### A target minimum direct gap among crystals that contain silicon

Which of 15 crystals that contain silicon has a minimum direct gap of 1.2 eV, within 0.2 eV? Candidates are calculated one at a time with WC using ABINIT 10.8.3. The structures used here come from an earlier relaxation with PBEsol. For every candidate, the mean atomic mass is already available. The list follows.

```
candidate  structure  mean atomic mass (u)
TiSi2SnO8         P3                  29.2
Si5Sn3         P-43m                  62.1
Si2SnO6         C222                  30.1
HfSi2GeO8       Imm2                  36.3
MgSiN2         I-42d                  20.1
SnSiO4        P2_1/c                  35.1
ZrSi5N8         R-3m                  24.6
Si2N2O        Cmc2_1                  20.0
MgSiP2         I-42d                  28.6
Hf2SiSnO8        P-1                  52.6
SiC              R3m                  20.0
SiO2              P1                  20.0
MgSiAs2        I-42d                  50.6
ZrSi2O6         C222                  27.0
SiP2O7        P6_3/m                  20.2
```

For crystals that contain silicon, earlier data link mean atomic mass and minimum direct gap in opposite directions. A higher mean atomic mass mostly comes with a smaller minimum direct gap. The search follows this link.

The first candidate is MgSiN2. Its minimum direct gap comes out as 3.6 eV. The value is too high. The next crystal, HfSi2GeO8, has a higher mean atomic mass of 36.3 u. The result is 2.7 eV. The value exceeds the target. The search moves to a higher mean atomic mass. MgSiAs2 has 50.6 u and gives 1.1 eV. The search is complete after three runs. This crystal meets the target.